**A target mean nearest-neighbour distance among crystals of space group R3m**

Among 15 crystals of space group R3m, which one has a mean nearest-neighbour distance of 2.858 Å? The tolerance is 0.040 Å. Candidates are calculated one after another with SevenNet-0 in SevenNet. The following table gives the mean atomic mass of all candidates. These values were available before the search.

```
candidate	mean atomic mass (u)
Ca2ClF3	29
Al2GaInN4	37
Cd5Te4Se	115
CdPbTeS	120
GaInGeO4	46
Zn3CdHgS5	67
Al2CS	25
Al3Ga2Sb5	83
Si5Sn3	62
HfTiC2	63
KNbS3	46
GaInBi2	151
AlGaSbP	62
GaCuO2	41
BaPbO3	79
```

The choice of candidates follows a trend seen in earlier results for crystals of space group R3m. In these, a higher mean atomic mass usually comes with a larger mean nearest-neighbour distance. First, HfTiC2 is calculated. The result is 2.077 Å. Too low, so we move to a higher mean atomic mass. The candidate is GaInBi2, at 151 u. The calculation yields 2.863 Å. This is the crystal that was looked for. No further candidates need to be checked.